**Volume per atom of Ti3IrSi4 (Pm) and the strain along [100] under uniaxial stress required for a given value**

The task is to find the strain along [100] under uniaxial stress at which Ti3IrSi4 (Pm) has a volume per atom of 14.306 Å³, to within 0.009 Å³. The answer is sought through PET-MAD-S 1.6 calculations in UPET 0.3.1. The settings open to calculation are restricted to -2.25, -1.5, -0.75 and 0 %.

The search begins at 0 %, which gives 14.370 Å³. The search has so far produced a value that is too high. Because stretching a crystal usually gives it more volume, it proceeds to -0.75 %, where the result is 14.322 Å³. The change was in the right direction but too small, and -1.5 %, further along, is tried next, giving 14.278 Å³. The search ends without a setting within the tolerance. Neighbouring settings -1.5 % and -0.75 % give results on either side of 14.306 Å³. Of these, -0.75 % is closer, with 14.322 Å³. Interpolating linearly places the target at about -1.02 %.

The runs described above are listed below in the order in which they were carried out.

| strain (%) | volume per atom (Å³) |
|---|---|
| 0 | 14.370 |
| -0.75 | 14.322 |
| -1.5 | 14.278 |